Calculations with optB88-vdW, run in CP2K, are used to find the biaxial strain in the (001) plane that brings the volume per atom of LaIrSi3 (I4mm) to 18.61 Å³, allowing 0.04 Å³ either way. The choice is limited, as the calculations can be carried out only at -3, -2, -1 and 0 %.

A first calculation at -1 % comes out at 18.38 Å³. At this point the value is too low. It is well established that stretching a crystal usually gives it more volume, so 0 % is the sensible next step. It gives 18.62 Å³. That lies within the tolerance, and no further runs are needed.